Calculations with PBEsol in VASP 6.6.1 were run to find the biaxial strain in the (11-20) plane that brought the onset of strong absorption of MgSiO3 (R-3) to 6.43 eV within 0.04 eV. Only the settings -3, -1.5, 0, +1.5 and +3 % were available for runs.

At 0 %, the initial run yielded 6.90 eV. The result exceeded the target, and a single run did not show which way to go. A second run at -3 % gave 7.35 eV.

The last two runs, joined by a straight line, indicated about +3.1 %. At +3 %, the closest available, the result was 6.45 eV. This was within the tolerance, and the search ended after three runs.